### Computational screening of films that contain molybdenum by density of states near the Fermi level

Which of 13 films that contain molybdenum has a density of states near the Fermi level of 0.544 states/eV per atom, within 0.030 states/eV per atom? We calculate density of states near the Fermi level for one candidate at a time, at the PBE level with Quantum ESPRESSO 7.5.

Earlier calculations give the mean nearest-neighbour distance of each candidate, as listed below.

```
candidate        crystal structure                     film  mean nearest-neighbour distance (Å)
TaMo4(010)                    Fmmm                    6.8 Å                                 2.71
NbW2Mo(010)                   Imm2                    6.8 Å                                 2.72
MnMo(100)                     Cmmm                   10.9 Å                                 2.55
TaW2Mo2(110)                I4/mmm                    4.5 Å                                 2.58
MoO2(001)                 P4_2/mnm                    8.0 Å                                 1.92
TaMoN2(10-10)                P-3m1                   10.0 Å                                 2.15
FeCo2Ni2Mo(001)                  –  12 Å, Mo at the surface                                 2.45
Mo6C5(110)                    C2/m                    4.4 Å                                 2.03
HfMoSi(001)                   Pnma                    4.1 Å                                 2.59
MoC(11-20)                       –    7 Å, C at the surface                                 2.12
MoP(10-10)                       –   14 Å, P at the surface                                 2.41
NbW2Mo2(010)                    Cm                    6.8 Å                                 2.69
MoGe(10-10)                 P6/mmm                    6.2 Å                                 2.58
```

For films that contain molybdenum, earlier results show that a larger mean nearest-neighbour distance mostly goes with a higher density of states near the Fermi level. This trend guides the choice of the next candidate.

1. Starting with TaMo4(010) yields 0.953 states/eV per atom.
2. Since the value is too high, TaMoN2(10-10) is tried next, having a smaller mean nearest-neighbour distance of 2.15 Å. It yields 0.417 states/eV per atom.
3. A larger mean nearest-neighbour distance is needed, and MoP(10-10) (2.41 Å) is calculated next, returning 0.529 states/eV per atom.

Since this agrees with the target of 0.544 states/eV per atom, the search ends with this crystal.